# Strain along [0001] under uniaxial stress as a control parameter for the uniaxial stress of Al3AsP2 (P3m1)

It is to be determined at which strain along [0001] under uniaxial stress the uniaxial stress of Al3AsP2 (P3m1) reaches 0.9 GPa, within 0.2 GPa. This is answered by calculations with PBEsol in VASP 6.6.1. Runs are possible at the following settings only: -1.5, -0.75, +0.75 and +1.5 %.

Starting at +1.5 %, the first result is 2.1 GPa. The next setting is +0.75 %, since the value so far is too high and more stretching needs more tensile stress. The run with +0.75 % returns 1.0 GPa. With this result inside the tolerance, the search is complete after two runs.